Using PBE in SIESTA, I searched for the strain along [0001] under uniaxial stress at which Ge3N4 (P6_3/m) has a density of 4.919 g/cm³, within 0.007 g/cm³. The answer has to come from runs at -1.5, 0, +1.5 and +3 %, as I cannot run at any other setting.

A first calculation at +1.5 % gives 4.962 g/cm³. The current value is too high. From physics, stretching a crystal usually lowers its density. The next setting is therefore +3 %, and there the value is 4.918 g/cm³. With this result the search is finished, after two runs in total.